BiSbSe3 (single layer): search over biaxial strain in its plane for a target band gap

Aim of this series: the biaxial strain in its plane giving BiSbSe3 (single layer) a band gap of 0.16 eV within 0.03 eV, found from runs with revPBE in FLEUR MaX-R8.1. Geometry: relaxed with PBEsol prior to the calculations recorded here. Only the settings 0, +1.2, +2.4 and +4.8 % were available for runs.

The series began at 0 %, with a result of 0.66 eV. The first run had used a setting at one end of the range, and its result was too high. Only settings on one side were left, so +1.2 % came next. It gave 0.52 eV. The last two results, joined by a straight line, put the target near +4.3 %. The next run was at +4.8 %, the closest available, and gave 0.16 eV. This result was close enough to the target of 0.16 eV, within the tolerance, and the search was finished.